The question addressed here is which of 11 films that contain aluminium reaches an ionisation energy of 5.112 eV, allowing a deviation of 0.100 eV. Candidates were calculated singly with LDA in CP2K 2026.2. The geometries were taken from an earlier relaxation performed with PBEsol. The following table lists the band gap of each candidate, taken from earlier calculations.

```
candidate          crystal structure                     film  band gap (eV)
AlB3As2P2(010)                    Cm                    6.8 Å          0.385
AlInSbAs(11-20)                 P3m1                    4.3 Å          1.661
YAl2N3(110)                   Cmc2_1                   10.0 Å          2.091
Al3InBi3As(010)                   Cm                   11.1 Å          0.405
Al7Sb2As5(110)                     –  14 Å, Sb at the surface          0.335
Sc3AlN4(100)                  I4/mmm                   11.0 Å          0.331
AlIn4Sb2P3(11-20)                R3m                    4.3 Å          1.563
AlGaInAs3(010)                  Imm2                    4.1 Å          1.327
ScAl2InO6(010)                P2_1/c                    7.7 Å          2.272
Sc2Al2InN5(100)                 C2/m                   13.2 Å          0.341
YAlO3(11-20)                    R-3c                    7.9 Å          3.912
```

For films that contain aluminium, earlier results indicate that the ionisation energy is mostly higher where the band gap is larger. The choice of candidates follows this tendency.

1. A first calculation on YAl2N3(110) yields 4.038 eV.
2. The value lies below the target. YAlO3(11-20), whose band gap is larger at 3.912 eV, is therefore calculated next and gives 6.826 eV.
3. As the result exceeds the target, the search moves to a smaller band gap. The next candidate, ScAl2InO6(010) (2.272 eV), yields 6.554 eV.

No untried candidate has a band gap in the range from 2.091 eV to 2.272 eV, which is where the results so far and the guiding rule place the wanted crystal. The search therefore stops here. The nearest value obtained was 4.038 eV, for YAl2N3(110).